Target: a maximum zone-centre phonon frequency without LO shift of 322.7 cm⁻¹ within 7.0 cm⁻¹, among 11 crystals of four elements. Each candidate is calculated in turn with Stillinger-Weber in LAMMPS 22 Jul 2025.

Known mean nearest-neighbour distances of the candidates, taken from earlier calculations, are listed below.

```
candidate    structure  mean nearest-neighbour distance (Å)
Zn4Cd4Te7S          Cm                                 2.62
Zn2CdHg2Te5         Cm                                 2.70
Zn4Cd3Se3S4        R3m                                 2.43
Cd5TeSeS3          R3m                                 2.56
Cd6TeSe3S2          Pm                                 2.58
ZnCdHgS3            Cm                                 2.41
Hg4TeSe2S         Amm2                                 2.61
Zn5CdSe3S3        P3m1                                 2.41
Zn2Hg3Se2S3         Cm                                 2.43
Cd3Hg2Te3S2         Cm                                 2.63
ZnCd3Te3Se         R3m                                 2.62
```

In earlier results for crystals of four elements, mean nearest-neighbour distances and maximum zone-centre phonon frequencies without LO shift mostly move in opposite directions: a larger mean nearest-neighbour distance usually means a lower maximum zone-centre phonon frequency without LO shift. This guides the choice.

1. Candidate 1 is Zn5CdSe3S3, with a maximum zone-centre phonon frequency without LO shift of 438.9 cm⁻¹.
2. The result is too high, which points to a larger mean nearest-neighbour distance. The next candidate is therefore Hg4TeSe2S, with a mean nearest-neighbour distance of 2.61 Å, and it gives 323.9 cm⁻¹.

This crystal is the one looked for, and the search ends here.